**Finding the biaxial strain in the (0001) plane that gives WS2 (P6_3/mmc) a chosen strain normal to the plane**

This section searches for the biaxial strain in the (0001) plane that brings the strain normal to the plane of WS2 (P6_3/mmc) to 0.420 %, to within 0.080 %, using PBE+D3(BJ) calculations in VASP. The choice is limited to -2.4, -1.2, +1.2 and +2.4 %, since these are the only settings at which runs can be made.

The first run, at +2.4 %, gives -0.752 %. It is known that a crystal that is stretched in a plane usually gets thinner across it. As the value obtained so far is too low, the search moves to -1.2 %, and the result there is 0.406 %. The result lies within the tolerance, and the search stops here.